The aim is to find the biaxial strain in the (0001) plane that brings the band gap of Zn2GeSnO6 (R3) to 1.86 eV, within a tolerance of 0.01 eV. The calculations are carried out with r2SCAN in the unnamed plane-wave code. Structural relaxation was carried out separately, with PBE, before the present calculations. Calculations could be carried out only at the following settings: -1.5, -0.75, 0, +0.75 and +1.5 %.

The first run, at 0 %, gave 1.77 eV. As the value is too low and the direction is not yet known, a second point was calculated at +1.5 %. The result was 1.65 eV.

The direction taken was wrong. The next calculation, at −1.5 % on the other side, gave 1.86 eV. The result agrees with the target of 1.86 eV within the tolerance, so no further runs are needed. The search took three runs.